Here the question is at what strain along [100] under uniaxial stress the volume per atom of BaTiO3 (Amm2) comes to 13.599 Å³ within 0.006 Å³, and it is answered by MACE-MPA-0 calculations run in MACE. Only the settings 0, +1.5, +3 and +4.5 % were accessible in the calculations.

The search begins at +3 %, where the result is 13.542 Å³. Given that stretching a crystal usually gives it more volume, and that the value so far is too low, the next setting is +4.5 %. It gives 13.603 Å³. That is close enough to 13.599 Å³, and the search concludes after two runs. Between the runs, interpolation gives about +4.40 % as the setting for exactly 13.599 Å³.